# Finding the share of As replaced by P that sets the lattice parameter a of AlGa4Sb3As2 (Cm)

The task is to find the share of As replaced by P at which AlGa4Sb3As2 (Cm) has a lattice parameter a of 4.1900 Å, within 0.0030 Å. Each trial is a PET-MAD-S 1.6+D3(BJ) calculation in UPET. Runs are available at 0, 25, 50, 75 and 100 % only, so the answer must be sought among these settings.

At 75 % the calculation gives 4.1360 Å. The value is below the target. One run alone does not show the direction to move in, so we try 100 % next and obtain 4.1180 Å. This was a step in the wrong direction. A run at 50 %, on the other side, returns 4.1533 Å. The last step went the right way but not far enough, so we go further, to 25 %. This gives 4.1708 Å. Since the last step helped without reaching the target, we carry on to 0 % and find 4.1880 Å. This is within the tolerance, so the search stops here.